The task is to find the strain along [0001] under uniaxial stress at which InAlN2 (R3m) has a volume per atom of 12.821 Å³, within 0.010 Å³. The runs use PET-OMAD-S in UPET. Only the following settings are available: -1.6, -0.8, 0, +0.8 and +1.6 %.

The search begins at 0 %, with a result of 12.929 Å³.
Because stretching a crystal usually gives it more volume and the current value is too high, the next setting to try is -1.6 %. This yields 12.825 Å³.
That meets the tolerance, and the search stops after two runs.